**Finding the biaxial strain in the (001) plane that gives ZrTiNb4N6 (C2) a target volume per atom**

Calculations with PET-OMAD-S in UPET 0.3.1 are used to find the biaxial strain in the (001) plane at which ZrTiNb4N6 (C2) has a volume per atom of 10.60 Å³, within 0.01 Å³. The workflow accepts -0.8, 0, +0.8 and +1.6 % as settings and no others.

Starting at 0 %, the run returns 10.53 Å³. The result is too low, and because stretching a crystal usually gives it more volume, the search moves to +1.6 %. This run gives 10.68 Å³. A straight line through the last two runs reaches the target at about +0.75 %. The nearest available setting is +0.8 %, which gives 10.61 Å³. This value is close enough to the target, and the search stops here.